**Screening crystals of space group P3m1 for a target band gap**

To find a band gap of 1.27 eV within 0.09 eV among 13 crystals of space group P3m1, candidates are calculated one at a time with HSE06 in VASP 6.6.1. All crystal structures were relaxed beforehand with PBEsol. The known mean atomic mass of the candidates is as follows:

| candidate | mean atomic mass (u) |
|---|---|
| ZnSnPbSe3 | 105 |
| GaAgTe2 | 108 |
| AlGa3SbAs3 | 73 |
| Cd7HgTe2S6 | 90 |
| Cd2SO | 68 |
| Y3Sc2GaN6 | 43 |
| In2BAs3 | 78 |
| SiGe2PbO8 | 42 |
| Hg5PbS6 | 117 |
| CaGaSiH | 35 |
| InAuSe2 | 117 |
| Mg4TeS3 | 40 |
| Al3Ga2InAs6 | 65 |

Since earlier results for crystals of space group P3m1 show that a higher mean atomic mass mostly goes with a smaller band gap, the choice follows this trend.

1. We start with Cd7HgTe2S6, whose band gap comes out as 0.40 eV.
2. Since the result is too low, we turn to a lower mean atomic mass and take Al3Ga2InAs6 (65 u). It gives 1.21 eV.

This is the crystal sought, and the search ends.